### Search among crystals that contain actinium for a wanted refractive index

Among 8 crystals that contain actinium, one with a refractive index of 1.876 to within 0.004 was sought. Candidates were calculated one at a time with PBEsol in the unnamed code.

Each candidate's band gap has been obtained in earlier calculations. The values are summarised in the following table.

\begin{tabular}{lr}
\hline
candidate & band gap (eV) \\
\hline
AcBr3 (P6\_3/m) & 3.966 \\
AcClO (P4/nmm) & 4.174 \\
Ac2PH2Br (P-3m1) & 1.320 \\
Ac4Br3ClO4 (I4mm) & 4.028 \\
AcCl3 (P6\_3/m) & 4.942 \\
Ac4BrCl3O4 (I4mm) & 4.156 \\
AcBrO (P4/nmm) & 3.948 \\
Ac2BrClO2 (P4mm) & 4.106 \\
\hline
\end{tabular}

Among crystals that contain actinium, a larger band gap has mostly gone with a lower refractive index in earlier results, and the choice of candidates follows this trend.

First in line is Ac4Br3ClO4, yielding 2.111. The value lies above the target. The search therefore moves to AcClO, whose band gap of 4.174 eV is larger, and obtains 2.042. As the value is above the target, AcCl3 is chosen next for its larger band gap of 4.942 eV, and it gives 1.878. Because this result lies within the tolerance, this crystal is the one sought, identified after three runs.